Searching crystals with the zinc-blende structure for a target density

The question is which of 12 crystals with the zinc-blende structure has a density of 2.43 g/cm³, to within 0.20 g/cm³. We answer it with TM calculations in VASP, one candidate at a time. The table collects the mean atomic mass of the candidates, which we know before starting.

```
candidate  mean atomic mass (u)
ZnS                       48.72
MgS                       28.18
InN                       64.41
AlP                       28.98
LiO                       11.47
SiGe                      50.36
InP                       72.90
MnTe                      91.27
CdS                       72.23
BN                        12.41
GaBi                     139.35
ZnTe                      96.49
```

Among crystals with the zinc-blende structure, a higher mean atomic mass mostly goes with a higher density in earlier results. We use this trend to choose the next candidate. The first candidate, GaBi, gives 7.35 g/cm³. Since the result is too high, the next candidate has a lower mean atomic mass. For AlP (28.98 u), we obtain 2.38 g/cm³. With this result, the search finds the crystal that matches the target of 2.43 g/cm³.